At which pressure does the lattice parameter c of ZnCo3NiCu3 (P-6m2) come to 4.122 Å, within 0.003 Å? PBEsol calculations in VASP were used to find out. The available runs covered 0, 2, 4, 6 and 8 GPa, and nothing in between or beyond.

The search started at 0 GPa, which gave 4.136 Å.

It was known that pressure usually shortens the lattice parameters. As the current value was too high, the search moved to 4 GPa, which gave 4.106 Å.

A linear estimate from the last two results put the target at about 1.9 GPa. The run was made at 2 GPa, the closest setting, and gave 4.121 Å.

This was within the tolerance, and the search ended after three runs.